### Finding a crystal with a given electron affinity among single layers

We have 8 single layers. We look for one with an electron affinity of 5.50 eV, within 0.06 eV. Each candidate is calculated separately with PBEsol, using Quantum ESPRESSO. The crystal structures were relaxed beforehand with PBE. Earlier calculations give the band gap of each candidate. They are listed below.

```
candidate  band gap (eV)
MoSe2              1.452
NbIBrO             0.866
GeSiC2             2.264
GeSn2Se6           0.445
Ge2AsP             1.453
TiSnS4             0.000
NbReWS6            1.305
Hf3Se5S            0.684
```

What do earlier results tell us? For single layers, the electron affinity is mostly smaller when the band gap is larger. We pick candidates with this in mind.

Start with Hf3Se5S. Its electron affinity is 5.02 eV.

We are too low. A crystal with a smaller band gap should help. GeSn2Se6 has 0.445 eV and gives 5.49 eV.

The search ends here, since this crystal is the one we looked for.